Calculations (PBEsol, Quantum ESPRESSO 7.5) are used to find at which biaxial strain in the (11-20) plane the phonon-limited electron mobility at 300 K in the strained plane of ZnS (wurtzite) equals 446.1 cm²/(V s), to within 0.8 cm²/(V s). For the mobility, the bands were fitted to HSE06 in VASP, and the electron–phonon couplings come from a GGA in Quantum ESPRESSO. No settings other than -3, -2, -1 and 0 % can be run.

At 0 %, 461.9 cm²/(V s) is obtained. The first run was made at an end of the available range and gave a value that was too high, so only settings on one side remain. -1 % was run next and gave 461.4 cm²/(V s). The value moved toward the target without reaching it. At -2 %, further along, 455.5 cm²/(V s) is obtained. The last two runs, joined by a straight line, put the target near -3.6 %. At -3 %, the nearest available setting, 446.4 cm²/(V s) is obtained. This meets the target of 446.1 cm²/(V s) within the tolerance. No further runs were made.